This search looked for a crystal among 14 crystals of space group Fm-3m whose volume per atom came to 12.0 Å³ within 0.2 Å³, calculating each candidate in turn with LAK in VASP. The mean atomic mass was already known for every candidate, as listed below.

```
candidate  mean atomic mass (u)
Ba2HfTiO6                    60
TaW3                        183
Ca2ZrHfO6                    45
Sr2SnPbO6                    60
Rh7Sn                       105
Sr2ZrTiO6                    41
SrCaTi2O6                    32
K2CrF6                       27
Sr2TiPbO6                    53
La2AlRuO6                    50
RbK2SbCl6                    50
Ba2NaReO6                    58
Ba2ZrTiO6                    51
Ca2ZrTiO6                    32
```

Among crystals of space group Fm-3m, a higher mean atomic mass had mostly gone with a larger volume per atom in earlier results, and the candidates were chosen accordingly. Ba2NaReO6 was calculated first and gave 14.7 Å³. This was too high, so a crystal with a lower mean atomic mass came next: Sr2ZrTiO6, with 41 u. It gave 13.4 Å³. A result that high called for a lower mean atomic mass. The next candidate, SrCaTi2O6, with a mean atomic mass of 32 u, gave 12.0 Å³. The result matched the target of 12.0 Å³ within the tolerance, so this crystal was the one sought.